Tuning the mean nearest-neighbour distance of NaLiTe2 (P6_3/mmc) by biaxial strain in the (0001) plane

This search looks for the biaxial strain in the (0001) plane that gives NaLiTe2 (P6_3/mmc) a mean nearest-neighbour distance of 3.0560 Å, within 0.0010 Å. All runs use PBE in SIESTA 5.4.2. The available settings are -1.5, -0.75, 0, +0.75 and +1.5 %. No others can be run.

At 0 %, the first calculation gives 3.0492 Å.

Current value: too low. Since stretching a crystal usually moves its atoms apart, the search moves toward +0.75 %. The run at +0.75 % gives 3.0555 Å. The target was 3.0560 Å. This result is within the tolerance. No further runs are needed.